Problem: find the biaxial strain in the (0001) plane for which the band gap of Bi2Te3 (R-3m) equals 0.49 eV within a tolerance of 0.01 eV. Calculations use HSE06@PBE in GPAW. Structural relaxation was carried out separately, with PBE+D3(BJ), prior to these calculations. Consider only -1.6, -0.8, 0, +0.8 and +1.6 %, since runs at any other setting are not possible here.

The run at −0.8 % returns 0.57 eV. Since the value is too high and one run does not fix the direction, a second point is taken at +0.8 %. It gives 0.48 eV. This meets the target of 0.49 eV within the tolerance. The search ends after two runs. Interpolated between the runs, the setting for exactly 0.49 eV is about +0.622 %.